Among 10 crystals with the half-Heusler structure, I look for one whose volume per atom is 19.0 Å³ within 0.4 Å³. Each candidate gets its own PBE calculation in GPAW.

I start from the known mean atomic mass of the candidates, listed here.

| candidate | mean atomic mass (u) |
|---|---|
| NiSiGe | 53.14 |
| HfNiSn | 118.63 |
| ZrTeO | 78.27 |
| TiPtSi | 90.34 |
| SnAsF | 70.88 |
| LiCeBi | 118.68 |
| HfRuSi | 102.55 |
| MnCoSe | 64.28 |
| YRuBi | 132.99 |
| InIrBi | 172.01 |

Among crystals with the half-Heusler structure, a higher mean atomic mass has mostly gone with a larger volume per atom in earlier results, and this guides my choice.

The first candidate is TiPtSi, with a volume per atom of 17.1 Å³.

That is too low, so I take a crystal with a higher mean atomic mass next: HfRuSi, whose mean atomic mass is 102.55 u. It gives 18.4 Å³.

A straight line through the last two results puts the target at a mean atomic mass of about 108.19 u. Of the candidates left, HfNiSn comes nearest, with 118.63 u, and it gives 19.1 Å³.

That matches the target of 19.0 Å³ within the tolerance, and I stop after three runs.